At what pressure does the band gap of AlInCu2O4 (P2/m) come to 1.071 eV within 0.005 eV? I determined this with PBEsol calculations in ABINIT 10.8.3. The available runs cover 0, 1.5, 3 and 4.5 GPa and nothing in between.

At 0 GPa the result is 1.037 eV.
My first run used a setting at one end of the available range, and the value came out too low. That left only the settings on one side. I ran 3 GPa next, and it gave 1.106 eV.
Drawing a straight line through the last two results puts the target at about 1.5 GPa. At 1.5 GPa, the nearest setting I can use, the result is 1.072 eV.
This result meets the target within the tolerance, and three runs were enough.